The aim is to identify which of 12 crystals of space group P-3m1 has a minimum direct gap of 1.66 eV, within 0.04 eV. The minimum direct gap is calculated for one candidate at a time with r2SCAN+D3(BJ) in VASP.

The mean nearest-neighbour distance of each candidate is known from earlier calculations and is listed below.

| candidate | mean nearest-neighbour distance (Å) |
|---|---|
| HfSnSe4 | 2.69 |
| ZrSeS | 2.65 |
| ZrSnSe4 | 2.70 |
| Hf2TiS6 | 2.50 |
| WMoSe4 | 2.53 |
| HfSn3Se8 | 2.69 |
| Mo2Se3S | 2.49 |
| TiSnSe4 | 2.63 |
| TiN2O6F2 | 1.40 |
| Sb2S3 | 2.70 |
| MoTeSe | 2.60 |
| Mg2Sc2Te2S3 | 2.55 |

The choice of candidates is guided by earlier results for crystals of space group P-3m1, in which a larger mean nearest-neighbour distance mostly goes with a smaller minimum direct gap. MoTeSe was calculated first and yielded 1.31 eV. As the last result is too low, Mo2Se3S, with a smaller mean nearest-neighbour distance (2.49 Å), was calculated next and gave 1.47 eV. To bring the value up, the next pick had a smaller mean nearest-neighbour distance. It was TiN2O6F2, whose mean nearest-neighbour distance was 1.40 Å, and the result was 1.67 eV. The target of 1.66 eV is thereby met within the tolerance, and this crystal is identified as the one sought.